Which of 11 crystals of the Cu3Au type has an elastic constant C12 of 25.25 GPa, within 6.00 GPa? Candidates were calculated one after another with LDA in GPAW. As a starting point, the following table gives the volume per atom of each candidate from earlier calculations.

| candidate | volume per atom (Å³) |
|---|---|
| LaPd3 | 17.457 |
| Ti3Hg | 16.427 |
| Ag3Sn | 17.503 |
| ScPd3 | 14.852 |
| LuPd3 | 15.743 |
| Ni3Ru | 10.821 |
| TiRh3 | 13.457 |
| YPd3 | 16.180 |
| BaIn3 | 28.363 |
| Zn3Sn | 16.637 |
| TaHg3 | 18.896 |

For crystals of the Cu3Au type, earlier results indicate that the elastic constant C12 is mostly lower where the volume per atom is larger. This served as a guide in the search. Starting with LuPd3, we obtain an elastic constant C12 of 143.12 GPa. With the value above the target, we turned to TaHg3, whose volume per atom is larger at 18.896 Å³, giving 120.42 GPa. Next, BaIn3 was chosen for its larger volume per atom of 28.363 Å³, since the previous value was too high. It yields 27.83 GPa. BaIn3 meets the target with 27.83 GPa, after three runs.